Among 11 crystals that contain lead, I'm looking for one whose maximum zone-centre phonon frequency without LO shift comes to 255.14 cm⁻¹, within 10.00 cm⁻¹. Method: PBEsol in CP2K 2026.2, one candidate per run.

Each candidate's mean atomic mass is already available. The list:

| candidate | mean atomic mass (u) |
|---|---|
| BaPbPBr (Pmm2) | 113.9 |
| HfPbSO2 (P4/mmm) | 89.9 |
| SrPbPBr (Pmm2) | 101.4 |
| Ni3PbS4 (Pmmm) | 63.9 |
| ZrHfPb2O6 (P4mm) | 78.0 |
| CdPbTeSe (R3m) | 131.5 |
| Pb4TeSeS2 (P3m1) | 137.4 |
| CaPb3 (Cu3Au type) | 165.4 |
| CaPbPBr (Pmm2) | 89.5 |
| SnPbSeS (R3m) | 109.2 |
| Ge3PbSe8 (Cmmm) | 88.1 |

Past results on crystals that contain lead point one way. A higher mean atomic mass usually comes with a lower maximum zone-centre phonon frequency without LO shift, and that helps decide what to try.

Candidate 1 is CaPbPBr, with a maximum zone-centre phonon frequency without LO shift of 290.24 cm⁻¹.

The result is above the target, so the next candidate should have a higher mean atomic mass. HfPbSO2 has 89.9 u and comes out at 455.35 cm⁻¹.

Against the rule of thumb, HfPbSO2 moved away from the target. Mean atomic mass is a guide, not the whole story. We are above the target, so I chose CdPbTeSe, which has a higher mean atomic mass (131.5 u). The calculation gives 129.60 cm⁻¹.

A linear estimate from the two most recent results suggests a mean atomic mass of approximately 115.5 u. The nearest remaining candidate is BaPbPBr, with 113.9 u, which yields 261.39 cm⁻¹.

That matches the target of 255.14 cm⁻¹, and the search is done after four runs.